### Locating, among films with (010) faces that contain nitrogen, a crystal of given ionisation energy

Among 9 films with (010) faces that contain nitrogen, I looked for one with an ionisation energy of 5.1 eV within 0.1 eV, calculating the ionisation energy with optB88-vdW in CP2K 2026.2 for one candidate at a time. Before these calculations, I had relaxed all structures with PBEsol.

The band gap of every candidate is known from earlier calculations and is given in the following table.

| candidate | crystal structure | film | band gap (eV) |
|---|---|---|---|
| YSc3InN5(010) | Imm2 | 6.9 Å | 0.8 |
| Y2Sc3N5(010) | Immm | 9.3 Å | 0.2 |
| KCSN(010) | – | 13 Å, S at the surface | 4.1 |
| AlBN2(010) | Cm | 4.1 Å | 1.4 |
| Y4InN5(010) | Immm | 4.8 Å | 1.3 |
| Sc2AlIn2N5(010) | Imm2 | 4.5 Å | 1.0 |
| K4TeC4S3N4(010) | – | 13 Å, Te at the surface | 3.6 |
| K4C4S3N4O(010) | – | 13 Å, O at the surface | 4.2 |
| K4SeC4S3N4(010) | – | 13 Å, Se at the surface | 4.0 |

I chose candidates using a trend seen in earlier results for films with (010) faces that contain nitrogen: those with a larger band gap mostly also have a higher ionisation energy.

I started the search with K4SeC4S3N4(010), whose ionisation energy came out as 6.0 eV.

Since the result is above the target, the next candidate was K4TeC4S3N4(010), with a smaller band gap of 3.6 eV. This gave 5.6 eV.

The result lies above the target, which calls for a smaller band gap. I took AlBN2(010), at 1.4 eV, and its calculation gave 5.1 eV.

The crystal thus meets the criterion, and the search was complete after three runs.